**Strain along [0001] under uniaxial stress and the density of Ga2O3 (R-3)**

At which strain along [0001] under uniaxial stress does the density of Ga2O3 (R-3) reach 5.859 g/cm³, within 0.010 g/cm³? Calculations with SevenNet-0 in SevenNet 0.13.0 answer this. The available settings are -2.4, -1.2, 0, +1.2 and +2.4 %. No others can be used.

The first run, at 0 %, gives 5.904 g/cm³.

A value that is too high calls for a change of setting. Since stretching a crystal usually lowers its density, the change went toward +1.2 %. This gave 5.855 g/cm³.

This meets the target of 5.859 g/cm³ within the tolerance. The search ends after two runs.